Reaching a wanted volume per atom in CoPd2RuSi8 (P4mm) by adjusting the biaxial strain in the (001) plane

We now ask at which biaxial strain in the (001) plane the volume per atom of CoPd2RuSi8 (P4mm) reaches 15.143 Å³, to within 0.020 Å³, and we answer this with calculations using PET-OMat-S in UPET 0.3.1. We should keep in mind that runs are possible only at -3, -1.5, 0, +1.5 and +3 %.

Our first run is made at +3 % and returns 15.207 Å³.

So far the result is too high. Physics tells us that stretching a crystal usually gives it more volume, and following that hint we move to 0 %, where the value comes out at 15.068 Å³.

By a linear estimate from the last two runs, the target should lie at about +1.6 %. The run at +1.5 %, the nearest setting available, gives 15.148 Å³.

The result therefore lies close enough to the target of 15.143 Å³, and we stop after three runs.